# A screen of crystals with the half-Heusler structure that contain tin by transverse speed of sound

To find a crystal with a transverse speed of sound of 2.0 km/s, within 0.1 km/s, candidates from a set of 8 crystals with the half-Heusler structure that contain tin are calculated one by one. The calculations use PBEsol in SIESTA. The following table collects the mean nearest-neighbour distance of the candidates, as found in earlier calculations.

| candidate | mean nearest-neighbour distance (Å) |
|---|---|
| LiScSn | 2.7152 |
| InNiSn | 2.6664 |
| InPtSn | 2.7880 |
| LuAuSn | 2.8411 |
| MgAuSn | 2.7963 |
| ScAuSn | 2.7854 |
| KInSn | 3.1689 |
| InAuSn | 2.8708 |

Within crystals with the half-Heusler structure that contain tin, previous results show an opposite trend between the two properties: as the mean nearest-neighbour distance increases, the transverse speed of sound mostly decreases. The next candidate is chosen with this in mind. KInSn is calculated first, with a result of 1.8 km/s. The last result is too low, so a crystal with a smaller mean nearest-neighbour distance is next: InAuSn, whose mean nearest-neighbour distance is 2.8708 Å. It gives 1.3 km/s. InAuSn did not follow the rule of thumb: its result lies further from the target. The mean nearest-neighbour distance is therefore not all that matters. The search goes on. To bring the result up, the search picks a crystal with a smaller mean nearest-neighbour distance: LiScSn (2.7152 Å). It gives 2.7 km/s. By a linear estimate from the last two results, the target corresponds to a mean nearest-neighbour distance near 2.7930 Å. The closest remaining candidate is MgAuSn (2.7963 Å), which yields 1.9 km/s. This crystal fits the search, and no further candidates are needed.